A screen of crystals of space group P6_3mc that contain tellurium for a desired band gap

The question addressed here is which of 10 crystals of space group P6_3mc that contain tellurium has a band gap of 2.240 eV, within 0.050 eV. The band gap is calculated with HSE06@PBE in GPAW for one candidate at a time. The calculations start from crystal structures that had already been relaxed with PBEsol.

Each candidate's mean atomic mass is available beforehand and is given in the following table.

| candidate | mean atomic mass (u) |
|---|---|
| Zn3HgTe4 | 113 |
| MgZnCdTe3 | 97 |
| Zn2HgTe3 | 119 |
| Zn3CdTe4 | 102 |
| ZnTe | 96 |
| MgZn3Te4 | 91 |
| MgTe | 76 |
| Cd3Te2Se | 112 |
| Zn2CdTe3 | 104 |
| Zn3PbTe4 | 114 |

Previous results for crystals of space group P6_3mc that contain tellurium suggest an opposing trend: where the mean atomic mass is higher, the band gap is mostly smaller, and the search draws on this.

The search begins with MgZnCdTe3, whose band gap comes out as 1.799 eV. The result is too low, so a candidate with a lower mean atomic mass is needed, and MgZn3Te4, at 91 u, gives 2.305 eV. The last two results, joined by a straight line, point to a mean atomic mass of about 92 u. The search therefore continues with ZnTe, whose mean atomic mass of 96 u is the closest among those left, and obtains 2.235 eV. The search therefore ends with this crystal, which matches the target of 2.240 eV after three runs.